A search among point defects in crystals that contain selenium for a given change in volume per atom

This page tracks a search through 14 point defects in crystals that contain selenium for a change in volume per atom of 0.452 % within 0.090 %, with each candidate calculated separately in the unnamed code at the r2SCAN+D3(BJ)-ATM level. Below is the distance to the site's neighbours of every candidate as obtained in earlier calculations.

```
candidate	crystal structure	defect	mean distance to neighbours (Å)
Bi2Se3	R-3m	Sr-doped, cell of 35 atoms	3.073
Zn3Cd3TeSe5	P3m1	Au-doped, cell of 48 atoms	2.599
Li2CdGeSe4	I-42m	Zn-doped, cell of 40 atoms	2.481
ZrHfTe2Se2	P3m1	25% Bi	3.154
CdSe	rock salt	Cu-doped, cell of 32 atoms	2.703
SnSe2	CdI2 type	P-doped, cell of 27 atoms	2.566
ZrTiSe2S2	P3m1	As-doped, cell of 24 atoms	2.542
SnSeS	P-3m1	Bi-doped, −0.8% biaxial strain in the (0001) plane, cell of 24 atoms	3.013
Cu2ZnSnSe4	I-4	Sc-doped, cell of 40 atoms	2.566
NbMoSe2S2	P-6m2	5.56% Bi	2.858
Ga2In2Se3S	P3m1	16.7% As	2.365
Zr3Se4S2	R3	Br-doped, cell of 36 atoms	2.846
Mo3Se4	R-3	6.25% Te	2.736
Mo2Te3Se	P3m1	Bi-doped, cell of 24 atoms	2.818
```

The choice is guided by a pattern seen in earlier results for point defects in crystals that contain selenium: a larger distance to the site's neighbours mostly comes with a larger change in volume per atom.

For Bi-doped SnSeS, the first candidate, the calculation yields 1.898 %. Because the result is too high, we choose Cu-doped CdSe next, whose distance to the site's neighbours of 2.703 Å is smaller. Its value is -0.826 %. A linear estimate based on the last two results points to a distance to the site's neighbours of about 2.848 Å. Among the candidates still open, Br-doped Zr3Se4S2 (2.846 Å) is nearest, giving 0.448 %. With this result the search is complete, as this crystal is the one we set out to find.